This part of the data set looks for a crystal among 9 crystals of three elements whose minimum direct gap is 2.4 eV, to within 0.1 eV. Candidates are calculated one after the other with PBEsol+D3 in PySCF. The crystal structures used here had already been relaxed with PBE before these calculations were run.

The following table lists the candidates together with their mean atomic masses, which were available beforehand.

```
candidate         mean atomic mass (u)
ZnSiCl6 (R-3)                       38
ZnPbCl6 (R-3)                       61
Al3As2P (P3m1)                      44
LiInSe2 (Pna2_1)                    70
ZnSnCl6 (R-3)                       50
AlCuTe2 (I-42d)                     86
Al6SbAs5 (P3m1)                     55
ZnGeCl6 (R-3)                       44
SiGeO4 (Cmmm)                       27
```

Since earlier results for crystals of three elements show that those with a higher mean atomic mass mostly have a smaller minimum direct gap, the mean atomic mass served as a guide in choosing the next candidate.

A first calculation, for AlCuTe2, returns 1.0 eV. Since the value lies below the target, the search moves to a lower mean atomic mass and takes ZnSnCl6 (50 u), which yields 1.6 eV. The value falls short, so SiGeO4 is calculated next, as its mean atomic mass of 27 u is lower. This gives 2.5 eV. With this the search ended, since this crystal meets the target of 2.4 eV, after three runs in total.